### Screening crystals of three elements for a chosen value of the density

This section seeks, among 16 crystals of three elements, one whose density is 3.622 g/cm³ within 0.300 g/cm³. Each candidate is calculated in turn with PET-MAD-S 1.6 in UPET.

Listed below is the mean atomic mass of each candidate, which is already known.

```
candidate  structure  mean atomic mass (u)
Cs3Tl2Cl5     P4/mmm                 98.47
TiAl3N4        P-43m                 23.11
LiVS3            R3c                 30.81
AgInTe2        P-4m2                119.47
Zn3Se2S        P-3m1                 64.36
ScRuB          P-62m                 52.28
ZrTa3Si4          Pm                 93.30
TiPtSi          Pnma                 90.34
TiSiC2          P3m1                 24.99
ScTiN2          Pmmn                 30.21
B4P3N          P-43m                 18.77
HfSnC2         P-4m2                 80.31
ZrTiSi2         Cmmm                 48.82
Si2Ge3C         Imm2                 47.68
Nb2Pb2O7       Fd-3m                 64.75
W3MoO12         P4mm                 52.47
```

Within crystals of three elements, earlier results show that the density is mostly higher where the mean atomic mass is higher. This tendency guides the selection. Starting with Nb2Pb2O7, the calculation gives 7.667 g/cm³. The result is too high, so the next candidate should have a lower mean atomic mass: B4P3N, at 18.77 u, which gives 3.063 g/cm³. The last two results, joined by a straight line, point to a mean atomic mass of about 24.35 u. With 24.99 u, TiSiC2 comes closest of the remaining candidates. Its result is 3.543 g/cm³. The tolerance is satisfied, which identifies this crystal as the one the search was looking for.